Among 8 crystals of space group Cmc2_1, you look for a band gap of 1.207 eV, with a tolerance of 0.200 eV. The calculations run one by one in VASP with r2SCAN. You start from the known mean atomic masses of the candidates, listed below.

<table>
<tr><th>candidate</th><th>mean atomic mass (u)</th></tr>
<tr><td>Ga3As2P</td><td>65.00</td></tr>
<tr><td>AlB2N3</td><td>15.10</td></tr>
<tr><td>WMo2N3</td><td>69.63</td></tr>
<tr><td>In3As2P</td><td>87.55</td></tr>
<tr><td>Al3As2P</td><td>43.63</td></tr>
<tr><td>MoAsP</td><td>67.28</td></tr>
<tr><td>Mg3Zr2O7</td><td>30.61</td></tr>
<tr><td>Mg2ZnSe2S</td><td>50.67</td></tr>
</table>

Among crystals of space group Cmc2_1, those with a higher mean atomic mass mostly have a smaller band gap in earlier results, and this guides our choice.

1. You start with WMo2N3, which gives 0.000 eV.
2. Since the value falls short of the target, Mg2ZnSe2S comes next, with a lower mean atomic mass of 50.67 u. It gives 3.142 eV.
3. A straight line through the last two results puts the target at a mean atomic mass of about 62.35 u. Of the candidates left, Ga3As2P comes nearest with 65.00 u, and it gives 1.286 eV.

The value is close enough to 1.207 eV, so this crystal is the answer.